Locating the share of As replaced by Sb at which AlInAsP (Pmm2) attains a required lattice parameter b

We sought the share of As replaced by Sb at which the lattice parameter b of AlInAsP (Pmm2) reaches 12.51 Å, within 0.03 Å, using PET-OMat-S calculations in UPET 0.3.1. Runs are available at 0, 33.3, 66.7 and 100 % and at no other settings.

The first run, at 33.3 %, gives 12.71 Å. Since the first value is above the target and its dependence on the setting is not yet known, a second run at 66.7 % was made. The result is 12.91 Å. The previous step increased the deviation from the target. The next setting, 0 %, lies on the opposite side and gives 12.50 Å. With the target of 12.51 Å now matched within the tolerance, the search ends after three runs.

The runs discussed in this section are tabulated below in order of execution.

```
share replaced (%)  b (Å)
33.3                12.71
66.7                12.91
0                   12.50
```